Goal: among 13 films with (10-10) faces, one with a surface energy of 2.54 J/m², within 0.10 J/m². I run PET-MAD-S 1.6 in UPET 0.3.1 on the candidates one after the other. Listing the mean nearest-neighbour distance of each candidate, taken from calculations done before:

| candidate | crystal structure | film | mean nearest-neighbour distance (Å) |
|---|---|---|---|
| CdCN2(10-10) | R-3m | 6.1 Å | 1.451 |
| TaN(10-10) | P-62m | 15.0 Å | 2.029 |
| RhPb(10-10) | P6/mmm | 11.4 Å | 2.748 |
| MgAl2AgAu2(10-10) | P-3m1 | 11.6 Å | 2.636 |
| ZrTi2N3(10-10) | P-3m1 | 8.0 Å | 2.033 |
| Sc2In(10-10) | P6_3/mmc | 17.3 Å | 2.969 |
| RbZnBr3(10-10) | P6_3/mmc | 6.4 Å | 2.771 |
| TiMoN2(10-10) | P-3m1 | 9.8 Å | 2.086 |
| IrTe2(10-10) | CdI2 type | 10.2 Å | 2.609 |
| Zr2CN(10-10) | P-3m1 | 11.2 Å | 2.273 |
| InTl(10-10) | R-3m | 7.0 Å | 3.300 |
| Ga6Sb3AsP2(10-10) | P31m | 12.5 Å | 2.437 |
| AuSn(10-10) | NiAs type | 7.5 Å | 2.792 |

I go by a trend among films with (10-10) faces: a larger mean nearest-neighbour distance usually comes with a lower surface energy.

I started with InTl(10-10) and got 0.34 J/m². That falls short, so I went to a smaller mean nearest-neighbour distance with Zr2CN(10-10) (2.273 Å): 2.56 J/m². Close enough to 2.54 J/m². This is the one.